A target density among crystals of space group Pa-3

This record follows a search through 10 crystals of space group Pa-3 for a density of 10.7 g/cm³, within 0.2 g/cm³. Each candidate is calculated in turn with r2SCAN, using the unnamed code.

The following table lists the known mean atomic mass of each candidate.

\begin{tabular}{lr}
\hline
candidate & mean atomic mass (u) \\
\hline
TaS2 & 81.7 \\
PdTe2 & 120.5 \\
IrO2 & 74.7 \\
PtSb2 & 146.2 \\
PdSe2 & 88.1 \\
AuSb2 & 146.8 \\
GeN2 & 33.5 \\
PdS2 & 56.8 \\
MoP2 & 52.6 \\
PtS2 & 86.4 \\
\hline
\end{tabular}

Among crystals of space group Pa-3, a higher mean atomic mass has mostly gone with a higher density in earlier results. We use this to pick the next candidate.

The first candidate is MoP2, whose density comes out at 4.8 g/cm³. Since the value falls short of the target, PtSb2 was taken next because of its higher mean atomic mass of 146.2 u. The result is 10.6 g/cm³. This crystal meets the target of 10.7 g/cm³, and the search stops after two runs.